Which of the crystals of three elements comes closest to the target minimum direct gap

Which of 10 crystals of three elements has a minimum direct gap of 3.05 eV, within 0.10 eV? To answer this, we calculated the minimum direct gap of the candidates one at a time, with PBE in ABINIT 10.8.3.

Previous calculations provide the volume per atom for all candidates, which are summarised in the table that follows.

| candidate | volume per atom (Å³) |
|---|---|
| Hf3Si3N8 (R3) | 11.89 |
| Hf3GeO8 (P-43m) | 10.83 |
| ZrCoBi (half-Heusler) | 20.13 |
| Na2NiO2 (Immm) | 12.65 |
| BaSc2Si2 (P4mm) | 33.68 |
| Mg3ZnS4 (Cm) | 22.39 |
| KNbS2 (P6_3/mmc) | 20.39 |
| NaAlH4 (I4_1/a) | 11.71 |
| AlInO3 (R32) | 10.90 |
| Ca2AsF (P-3m1) | 24.21 |

Since earlier work on crystals of three elements found that a larger volume per atom usually accompanies a smaller minimum direct gap, the candidates were chosen with this in mind.

The search opened with Ca2AsF, which gave 0.22 eV. With the value below the target, we moved to AlInO3, whose volume per atom of 10.90 Å³ is smaller, and found 2.61 eV. That was lower than wanted, so the search continued with Hf3GeO8, which has a smaller volume per atom at 10.83 Å³. Its result was 4.39 eV. After three runs, the search closes without finding the crystal it was looking for. The rule behind the search, applied to the results so far, calls for a volume per atom between 10.83 Å³ and 10.90 Å³, but no candidate that remains untried lies within those bounds. Of the crystals computed, AlInO3 came closest, with 2.61 eV.